## Strain along [010] under uniaxial stress as a route to a target volume per atom in Li2NbBiO6 (Amm2)

At which strain along [010] under uniaxial stress does the volume per atom of Li2NbBiO6 (Amm2) reach 15.60 Å³, within 0.02 Å³? Calculations with PBE in VASP answer this. Only -3, -1.5, 0, +1.5 and +3 % are possible as settings for the runs.

The search starts at 0 %. The result is 15.38 Å³. So far the result is too low. It is known that stretching a crystal usually gives it more volume. This points to +1.5 % as the next setting, which gives 15.48 Å³. A straight line through the last two runs reaches the target at about +3.3 %. The nearest available setting is +3 %, which gives 15.59 Å³. That meets the target within the tolerance, so the search finishes with three runs.